# Young's modulus across crystals of the Cu3Au type that contain lanthanum: looking for a match to the target

Which of 9 crystals of the Cu3Au type that contain lanthanum has a Young's modulus of 29 GPa, within 3 GPa? The Young's modulus was calculated with PBEsol in VASP 6.6.1, one candidate at a time.

The table lists the formation energy of the candidates, as obtained in earlier calculations.

```
candidate,formation energy (eV/atom)
LaTl3,-0.40
LiLa3,0.15
SrLa3,0.14
LaPd3,-0.79
LaHg3,-0.43
La3Pb,-0.42
LaGe3,-0.50
LaIn3,-0.53
La3Y,0.01
```

Within crystals of the Cu3Au type that contain lanthanum, the formation energy and the Young's modulus have mostly moved in opposite directions in earlier results: a higher formation energy, a lower Young's modulus. That helps decide where to look. The first candidate is LaIn3, whose Young's modulus comes out at 83 GPa. The result lies above the target. We therefore moved to a higher formation energy and tried La3Y (0.01 eV/atom), which gives 51 GPa. That is too high, so a crystal with a higher formation energy comes next: LiLa3, with a formation energy of 0.15 eV/atom. It gives 28 GPa. This crystal is the one we were looking for, so the search stops here.